The task is to find the biaxial strain in its plane at which BN (single layer) has a maximum zone-centre phonon frequency without LO shift of 1571.2 cm⁻¹, to within 10.0 cm⁻¹. The calculations use Tersoff in LAMMPS 22 Jul 2025. Our choice is restricted to -1, 0, +1 and +2 %, because these are the only settings at which a run can be done.

Our first calculation is at 0 %. It gives 1664.5 cm⁻¹. We are above the target and need a second point to find the direction. At +1 % the result is 1603.4 cm⁻¹. The direction was right, the step too short. At +2 %, further on, the result is 1543.6 cm⁻¹. Neither +1 % nor +2 % comes within the tolerance, although the target of 1571.2 cm⁻¹ lies between their results. The closest is +2 %, with 1543.6 cm⁻¹. A straight line between the two results reaches 1571.2 cm⁻¹ at about +1.5 %.